**Finding the biaxial strain in the (0001) plane that gives Cr5Te8 (P-3m1) the wanted volume per atom**

Here's a search for the biaxial strain in the (0001) plane at which Cr5Te8 (P-3m1) has a volume per atom of 25.413 Å³ (tolerance 0.040 Å³). All runs are PET-OMat-S, done in UPET 0.3.1. Keep in mind that runs are only possible at -2, -1, 0, +1 and +2 %, so the answer has to be one of those settings.

At 0 %, the first calculation comes out at 25.166 Å³. As the value is too low and stretching a crystal usually gives it more volume, the search shifts to +1 %. That run gave 25.405 Å³. This one is inside the tolerance, which ends the search.